To identify which of 12 crystals that contain nitrogen has a longitudinal speed of sound of 7.709 km/s within 0.200 km/s, we compute the longitudinal speed of sound of individual candidates sequentially with LDA in SIESTA.

Known values of mean atomic mass for the candidates are given below.

| candidate | structure | mean atomic mass (u) |
|---|---|---|
| HfN | NiAs type | 96.25 |
| YN | rock salt | 51.46 |
| Sc2GaN3 | P-3m1 | 33.61 |
| TiVN2 | P-3m1 | 31.71 |
| GaN | zinc blende | 41.87 |
| ScN | rock salt | 29.48 |
| WN | NiAs type | 98.92 |
| MgSiN2 | I-42d | 20.10 |
| Pt2NCl | P-4m2 | 109.90 |
| Sc2AlN3 | P-3m1 | 26.49 |
| NbVN2 | P-3m1 | 42.97 |
| Co3N4 | Fd-3m | 33.26 |

As earlier results for crystals that contain nitrogen show, candidates whose mean atomic mass is higher usually have a longitudinal speed of sound that is lower. The search is steered by this trend.

1. Calculation of the longitudinal speed of sound of Pt2NCl, the first candidate, gives 3.870 km/s.
2. This result is too low, so a crystal with a lower mean atomic mass is chosen next: YN, with a mean atomic mass of 51.46 u. It gives 7.748 km/s.

Accordingly, this is the crystal in question, and the search ends here.